### Searching crystals with the fluorite structure for a wanted Fermi velocity

Among 8 crystals with the fluorite structure, which one reaches a Fermi velocity of 8.03 ×10⁵ m/s, to within 0.30 ×10⁵ m/s? Candidates are calculated one by one with rSCAN in GPAW. The following table gives the known mean atomic mass for every candidate.

```
candidate  mean atomic mass (u)
PtSn2                     144.2
HfH2                       60.2
PdSn2                     114.6
TiH2                       16.6
ZrH2                       31.1
CoSi2                      38.4
LaH2                       47.0
GeSn2                     103.3
```

The choice is guided by earlier results for crystals with the fluorite structure. In these, crystals with a higher mean atomic mass mostly also have a higher Fermi velocity.

The first candidate is PdSn2, and its Fermi velocity comes out as 10.18 ×10⁵ m/s. That is too high, so the next candidate should have a lower mean atomic mass: GeSn2, with 103.3 u. It gives 9.85 ×10⁵ m/s. A straight line through the last two results puts the target at a mean atomic mass of about 41.0 u. Of those left, CoSi2 comes nearest (38.4 u). It gives 7.89 ×10⁵ m/s. This is the crystal that was looked for, so the search ends here.